The task is to find the pressure that brings the mean nearest-neighbour distance of Al2O3 (R-3c) to 1.8413 Å within 0.0009 Å. To this end, calculations were performed with PET-MAD-S 1.6+D3(BJ) in UPET. Calculations can be carried out only at the following settings: 0, 2, 4 and 8 GPa.

The initial run was made at 0 GPa and produced 1.8517 Å.

The value obtained so far is too high. Since pressure usually brings the atoms closer together, the next run was made at 4 GPa, which gives 1.8419 Å.

This value agrees with the target of 1.8413 Å within the tolerance, and the search ends here.